Among 16 crystals that contain gallium, the aim is to find a crystal with an effective electron mass of 0.18 mₑ, within 0.01 mₑ. Each candidate is calculated in turn, using WC in GPAW 26.7.0. A prior relaxation with PBE provided the crystal structures on which these calculations are based.

Earlier calculations already provide the minimum direct gap for every candidate, and these values are collected in the following table.

| candidate | structure | minimum direct gap (eV) |
|---|---|---|
| Ga3In2P5 | Imm2 | 0.808 |
| Ga2InAsP2 | I-4m2 | 0.452 |
| Sc2AlGaO6 | Cm | 3.584 |
| AlGaInP3 | P3m1 | 0.922 |
| Al2GaInS6 | R3 | 1.475 |
| Cs3GaP2 | C2/c | 1.189 |
| Ga8SbP7 | Cm | 0.375 |
| AlGaBAs3 | C222_1 | 1.075 |
| Al2Ga3InN6 | Cm | 1.663 |
| AlGaCu2O4 | P-3m1 | 1.901 |
| Ga5AsP4 | Cm | 1.180 |
| K3GaP2 | C2/c | 1.410 |
| AlGa3O6 | Cm | 2.410 |
| AlGaBSb3 | C222_1 | 0.459 |
| AlGaBP3 | C222_1 | 1.336 |
| Sc2GaInCd2O8 | C2/m | 1.794 |

Since, among crystals that contain gallium, the effective electron mass has mostly been larger where the minimum direct gap is larger, the workflow takes this into account when choosing the next candidate.

The first candidate is Ga5AsP4, whose effective electron mass comes out as 0.08 mₑ.

This is too low, so the next candidate should have a larger minimum direct gap. The choice is Al2Ga3InN6, whose minimum direct gap is 1.663 eV, and it gives 0.18 mₑ.

This crystal satisfies the target within the tolerance, which ends the search after two runs.